Aim: find the biaxial strain in the (0001) plane at which Hf2P (P-62m) has a strain normal to the plane of −2.51 % (tolerance 0.30 %). Method: MACE-MPA-0, run in MACE 0.3.16. Calculations are limited to the settings -3, -1.5, +1.5 and +3 %.

Starting at −3 % gives 3.05 %. As the value is too high and a crystal that is stretched in a plane usually gets thinner across it, the search moves to −1.5 %. This gives 1.40 %. A straight line through the last two runs reaches the target at about +2.1 %. Nearest available setting is +1.5 %, which gives −1.25 %. The last two runs, joined by a straight line, meet the target at roughly +2.9 %. Using +3 %, the nearest available, gives −2.42 %. This is close enough to −2.51 %, so the search ends here, after four runs.